## Crystals of space group P3m1 that contain sulfur screened for a given minimum direct gap

Among 9 crystals of space group P3m1 that contain sulfur, we looked for a crystal with a minimum direct gap of 0.204 eV, within 0.030 eV. Each candidate was calculated separately with PBE+D4 in CP2K.

We started from the mean nearest-neighbour distance of the candidates, which earlier calculations had already provided, as given below.

```
candidate   mean nearest-neighbour distance (Å)
In4TeSe2S                                2.6869
Cd6Se5S                                  2.6323
GaInSeS                                  2.5063
Mg3ZnHg2S6                               2.4539
ZnCd5Se3S3                               2.5352
Zn3HgSe2S2                               2.4176
ZnCdSeS                                  2.4227
Cd2HgSeS2                                2.5744
Cd3HgSe2S2                               2.5952
```

Among crystals of space group P3m1 that contain sulfur, earlier results indicated that the minimum direct gap was mostly smaller where the mean nearest-neighbour distance was larger. The search was guided by this.

GaInSeS was taken first, and its minimum direct gap came out at 0.670 eV. That was too high, so a crystal with a larger mean nearest-neighbour distance came next: Cd6Se5S, whose mean nearest-neighbour distance was 2.6323 Å. It gave 0.607 eV. With the result too high, we chose In4TeSe2S, whose mean nearest-neighbour distance of 2.6869 Å was larger. Its calculation gave 0.233 eV. This was the crystal we had been looking for, and the search ended there.